Finding the biaxial strain in the (10-10) plane that gives SiC (P3m1) a target mean nearest-neighbour distance

For SiC (P3m1), find the biaxial strain in the (10-10) plane that gives a mean nearest-neighbour distance of 1.9045 Å, to within 0.0020 Å. You compute each setting with PBE in VASP. For this task, you pick your runs from -3, -1.5, 0, +1.5 and +3 % and from nothing else.

You start at 0 % and obtain 1.8948 Å.

So far the result is too low. We know that stretching a crystal usually moves its atoms apart. This tells us which side to search, and the next run uses +3 %, which gives 1.9041 Å. This lies within the tolerance, so the search stops.